Among 11 films with (11-20) faces, one with a surface energy of 0.75 J/m², within 0.04 J/m², was sought. Each candidate was calculated in turn with SevenNet-l3i5+D3(BJ) in SevenNet.

Values of the mean nearest-neighbour distance from earlier calculations are given below for all candidates.

| candidate | crystal structure | film | mean nearest-neighbour distance (Å) |
|---|---|---|---|
| InGaZnO4(11-20) | R3m | 5.0 Å | 1.953 |
| AlCuNCl(11-20) | P3m1 | 6.5 Å | 1.951 |
| CsGeCl3(11-20) | R3m | 7.7 Å | 2.603 |
| CdS(11-20) | wurtzite | 8.4 Å | 2.494 |
| KSrCO3F(11-20) | P-6m2 | 13.1 Å | 1.832 |
| CuScO2(11-20) | P6_3/mmc | 4.8 Å | 1.883 |
| ZnSiN2(11-20) | R3m | 7.6 Å | 1.768 |
| ScZnInO4(11-20) | R3m | 3.4 Å | 1.974 |
| ScAlO3(11-20) | R3m | 8.0 Å | 1.876 |
| GaAlAs2(11-20) | P3m1 | 4.0 Å | 2.414 |
| AlInCdO4(11-20) | R3m | 5.0 Å | 1.957 |

The choice was guided by earlier results for films with (11-20) faces, in which a larger mean nearest-neighbour distance mostly went with a lower surface energy.

For ScZnInO4(11-20), the first candidate, the surface energy came out as 1.05 J/m². The value was above the target. A larger mean nearest-neighbour distance was needed, and GaAlAs2(11-20), at 2.414 Å, gave 0.73 J/m². This one fell within the tolerance and was taken as the result of the search for 0.75 J/m².